The task is to find, among 13 crystals of space group Pmm2 that contain antimony, one with a mean nearest-neighbour distance of 2.6818 Å to within 0.0300 Å. Candidates are calculated one by one with PET-OMAD-S in UPET.

For all candidates the mean atomic mass is available in advance:

| candidate | mean atomic mass (u) |
|---|---|
| Al2In4Sb3As3 | 91.9 |
| AlIn3SbN3 | 66.9 |
| AlGa3SbP3 | 56.4 |
| In4SbAs2N | 93.1 |
| GaInSbN | 80.1 |
| Al4SbP2N | 38.2 |
| GaInSbP | 84.3 |
| Ga6Sb3AsP2 | 76.7 |
| Al6Sb3AsP2 | 55.3 |
| In2BiSb | 140.1 |
| AlIn3SbP3 | 73.3 |
| Zn3Pt3Sb2 | 128.1 |
| In3Ag3AuSb | 123.3 |

Within crystals of space group Pmm2 that contain antimony, earlier work shows that a larger mean nearest-neighbour distance is mostly found together with a higher mean atomic mass, and candidates are chosen accordingly. Al4SbP2N is taken first. Its mean nearest-neighbour distance is 2.1820 Å. With the result below the target, In4SbAs2N follows, having a mean atomic mass of 93.1 u, which is higher. Its result is 2.5083 Å. A straight line through the last two results puts the target at a mean atomic mass of about 122.3 u. Of the candidates left, In3Ag3AuSb comes nearest (123.3 u), and it gives 2.8678 Å. The mean atomic mass of the wanted crystal should lie between 93.1 u and 123.3 u, on the evidence of the results so far and the rule behind the search. No untried candidate is to be found there, so the search stopped after three runs. The nearest result was 2.5083 Å, for In4SbAs2N.